At which biaxial strain in the (001) plane does the electronic permittivity of K2TaNbO6 (P4/mmm) come to 6.066, within 0.008? I tried to answer this with PBEsol calculations in VASP 6.6.1. I could only run the calculations at -1, 0, +1 and +2 %, so the answer has to come from those settings.

I began with 0 %, which gives 6.019.

Since the value is too low and one run cannot show the direction, I added a run at +1 %. It gives 6.070. This falls within the tolerance, and I stopped there.